**Determination of the share of Sb replaced by Bi at which Y4Sb2S3 (P-6m2) attains a prescribed density**

At which share of Sb replaced by Bi does the density of Y4Sb2S3 (P-6m2) come to 5.36 g/cm³, within 0.05 g/cm³? Calculations with PBEsol, carried out in VASP 6.6.1, are used to answer this. The settings for which runs can be made are limited to 0, 25, 50, 75 and 100 %. Values between or beyond these cannot be calculated.

The first run, at 25 %, gives 5.12 g/cm³. The value is too low, and with only one run the direction is undetermined. The second run, at 0 %, gives 4.84 g/cm³. A straight line through the last two runs reaches the target at about 46 %. The nearest available setting is 50 %, which gives 5.38 g/cm³. The target is thus met within the tolerance, and the search concludes after three runs.

The runs described above are listed in the table below, in the order in which they were carried out.

```
share replaced (%)  density (g/cm³)
25                             5.12
0                              4.84
50                             5.38
```